The question here is the shear strain between [001] and [110] at which PdPt (I4_1/amd) attains a mean nearest-neighbour distance of 2.7492 Å, within 0.0020 Å, and it is answered by calculations with PBE in GPAW. Runs could be performed at 0, +1.2, +2.4 and +3.6 % and at no other settings.

Starting at +2.4 %, the value obtained is 2.7619 Å.

The value exceeds the target, and with only one run the direction is unknown. A second run at 0 % gives 2.7861 Å.

By a linear estimate from the last two runs, the target lies at about +3.7 %. At +3.6 %, the nearest setting available, the value is 2.7498 Å.

That result is within the tolerance, and no further runs were needed.